**Searching crystals of space group P4/mmm for a wanted transverse speed of sound**

Goal: among 14 crystals of space group P4/mmm, one with a transverse speed of sound of 1.060 km/s, within 0.200 km/s. I run PBEsol in VASP 6.6.1 on the candidates one after the other.

Known beforehand for all candidates: the mean atomic mass, as follows.

```
candidate   mean atomic mass (u)
SrLi4Se2I2                    59
K2PdF4                        37
YTiN2                         41
RbZn4As3                      71
Al5CoNi4                      43
ZrAg                         100
InAuSn2                      137
MgZnO2                        30
YSc5N6                        33
NaPb3                        161
Mg4GePb                       63
CuPt2W                       159
BaNa4S2Cl2                    40
Ti2BeRu                       51
```

I go by a trend among crystals of space group P4/mmm: a higher mean atomic mass usually comes with a lower transverse speed of sound.

For YTiN2, the first candidate, the result is 5.184 km/s. The result is above the target, so I picked NaPb3, with a higher mean atomic mass of 161 u. Result: 0.959 km/s. That matches 1.060 km/s within tolerance, so I have my crystal.